The density of CoCu5Sn2 (Pmm2) should come to 9.57 g/cm³ (tolerance 0.03 g/cm³). The pressure is varied, and each setting is calculated with PET-MAD-S 1.6 in UPET 0.3.1. We can set up runs at 0, 2.5, 5 and 10 GPa and at no other setting.

The first setting tried is 5 GPa, which gives 9.72 g/cm³. So far the value is too high. Known from physics: pressure raises the density. Next run uses 2.5 GPa and gives 9.55 g/cm³. That is within the tolerance of the target, so the search stops here. Between the runs, the exact value of 9.57 g/cm³ would be hit at roughly 2.79 GPa.